At which strain along [0001] under uniaxial stress does the Poisson's ratio of B2SbAs (R3m) come to 0.1693, within 0.0009? We answer this with PBEsol calculations in Quantum ESPRESSO. Runs are available at -0.75, 0, +0.75 and +1.5 % and at no other setting.

The search begins at 0 %, which gives 0.1672.

Since the value falls short of the target and one run gives no direction, we add a run at −0.75 %. It returns 0.1718. Between −0.75 % and 0 %, two adjacent settings, the result passes through 0.1693. Neither setting comes within the tolerance, and the search ends here. 0 % lies closest with 0.1672. A straight line through both results meets the target at about −0.34 %.